Which share of S replaced by Te gives GaCuS2 (I-42d) a density of 4.4 g/cm³, within 0.1 g/cm³? Runs with PET-MAD-S 1.6 in UPET 0.3.1 settle it. Calculations are limited to the settings 0, 25, 50, 75 and 100 %.

Starting point: 50 %, giving 5.4 g/cm³.

The result is above the target, and the direction to move is not yet known. A run at 25 % gives 4.9 g/cm³.

Right direction, too small a step. The next run is further on, at 0 %, and gives 4.4 g/cm³.

The result is close enough to 4.4 g/cm³, and the search ends here.